## Band gap of SiSn3O8 (Cmmm) as a function of strain along [001] under uniaxial stress

Calculations with GLLB-SC in GPAW 26.7.0 were used to find the strain along [001] under uniaxial stress that brings the band gap of SiSn3O8 (Cmmm) to 2.896 eV within 0.010 eV. Atomic positions and cell parameters were taken from earlier relaxations with PBE. The computed settings are restricted to 0, +1, +2 and +3 %.

The initial calculation at 0 % yields 2.982 eV.
A value that is too high at the very end of the range leaves only the settings on one side to be tried, and the search accordingly moved to +1 %, where the result was 2.894 eV.
The result agrees with the target of 2.896 eV within the tolerance, so no further runs were made.